# Crystals that contain lanthanum screened by density of states near the Fermi level

LAK calculations in VASP 6.6.1, done one candidate at a time, are used to find which of 16 crystals that contain lanthanum has a density of states near the Fermi level within 0.03 states/eV per atom of 1.13 states/eV per atom. The atomic positions and cell shapes had already been relaxed with r2SCAN, not with the method used for these calculations.

We already have the mean atomic mass for each crystal, as follows.

```json
[
  {"candidate": "LaTiO3 (cubic perovskite)", "mean atomic mass (u)": 47},
  {"candidate": "LaCo2B2 (I4/mmm)", "mean atomic mass (u)": 56},
  {"candidate": "LaNi2Ge2 (I4/mmm)", "mean atomic mass (u)": 80},
  {"candidate": "La2P (I4/mmm)", "mean atomic mass (u)": 103},
  {"candidate": "LaRh2As2 (P4/nmm)", "mean atomic mass (u)": 99},
  {"candidate": "LaFeAsO (P4/nmm)", "mean atomic mass (u)": 71},
  {"candidate": "La2InNi2 (P4/mbm)", "mean atomic mass (u)": 102},
  {"candidate": "LaGa3Pd2 (P6/mmm)", "mean atomic mass (u)": 93},
  {"candidate": "LaFe2Ge2 (I4/mmm)", "mean atomic mass (u)": 79},
  {"candidate": "LaPd2Sb2 (P4/nmm)", "mean atomic mass (u)": 119},
  {"candidate": "La2Tl (P6_3/mmc)", "mean atomic mass (u)": 161},
  {"candidate": "LaCu2Ge2 (I4/mmm)", "mean atomic mass (u)": 82},
  {"candidate": "LaAlGe (P4/nmm)", "mean atomic mass (u)": 80},
  {"candidate": "La2Hg (P6_3/mmc)", "mean atomic mass (u)": 159},
  {"candidate": "LaNbAlPbO6 (F-43m)", "mean atomic mass (u)": 56},
  {"candidate": "KLaRu2O6 (Imm2)", "mean atomic mass (u)": 48}
]
```

We can use a trend from earlier results for crystals that contain lanthanum: those with a higher mean atomic mass mostly show a higher density of states near the Fermi level.

First, LaNbAlPbO6 is calculated, with a result of 0.54 states/eV per atom.

The result is too low. Going to a higher mean atomic mass leads us to La2P (mean atomic mass 103 u), with a result of 1.13 states/eV per atom.

This crystal meets the target within the tolerance, and no further candidates need to be checked.